The aim is to find, among 13 crystals that contain indium, a crystal whose longitudinal speed of sound comes to 5.292 km/s within 0.070 km/s. The longitudinal speed of sound of one candidate at a time is calculated with PET-OMat-S in UPET 0.3.1. Before any calculation of the target property, the mean atomic mass of every candidate was already available, as listed below.

\begin{tabular}{lrr}
\hline
candidate & structure & mean atomic mass (u) \\
\hline
GaIn3P4 & P-43m & 67.26 \\
AlGa10InSb8As4 & P1 & 88.03 \\
Al5In3Au4 & P-42m & 105.60 \\
Ga3InAs2N2 & P3m1 & 62.73 \\
InAuP2 & P-4m2 & 93.43 \\
AlIn3Cu2Au2Te8 & C2 & 119.58 \\
Ga2InSb3 & Imm2 & 103.26 \\
In7As2P3N2 & Imm2 & 76.75 \\
GaIn3Bi4 & P-43m & 156.26 \\
GaInBAs3 & Imm2 & 70.02 \\
GaIn4As3P2 & R3m & 81.57 \\
In4SbAs2P & Cmmm & 95.23 \\
AlIn2P3 & P3m1 & 58.26 \\
\hline
\end{tabular}

Among crystals that contain indium, earlier results indicate that a higher mean atomic mass mostly goes with a lower longitudinal speed of sound, so the search was steered by the mean atomic mass of each candidate.

A first calculation, for GaIn3Bi4, returns 2.691 km/s. That result is too low, so the next candidate is a crystal with a lower mean atomic mass: Ga3InAs2N2, whose mean atomic mass is 62.73 u. It gives 4.262 km/s. The value falls short, so AlIn2P3 is calculated next, as its mean atomic mass of 58.26 u is lower. This gives 5.338 km/s. With this the search ended, since this crystal meets the target of 5.292 km/s, after three runs in total.